## Search over share of Si replaced by C for a wanted maximum zone-centre vibration frequency of Si (I4/mmm)

The share of Si replaced by C at which the maximum zone-centre vibration frequency of Si (I4/mmm) reaches 754.08 cm⁻¹, within 40.00 cm⁻¹, was determined by calculations with LDA in SIESTA 5.4.2. The settings at which runs are possible are limited to 0, 25, 50, 75 and 100 %.

The search was started at 50 %, where 952.50 cm⁻¹ was obtained.
Too high a value was obtained, and one run does not show which way to go. A second run at 100 % gave 1367.56 cm⁻¹.
From a straight line through the last two runs, the target is expected at about 26 %. The closest available setting is 25 %, and it gave 735.64 cm⁻¹.
This lies within the tolerance, and the search was stopped after three runs.